## Locating the biaxial strain in the (001) plane at which YHfC4 (Pmmm) attains a required volume per atom

At which biaxial strain in the (001) plane does the volume per atom of YHfC4 (Pmmm) come to 10.165 Å³ within 0.020 Å³? This was determined from a series of PBEsol calculations performed with VASP. Runs are available at -1, -0.5, 0, +0.5 and +1 % and at no other settings.

We began at 0 %, which yields 10.077 Å³. Given that stretching a crystal usually gives it more volume, and that the value found so far is too low, the search continues at +0.5 %. The result there is 10.163 Å³. This lies within the tolerance, and the search ends here.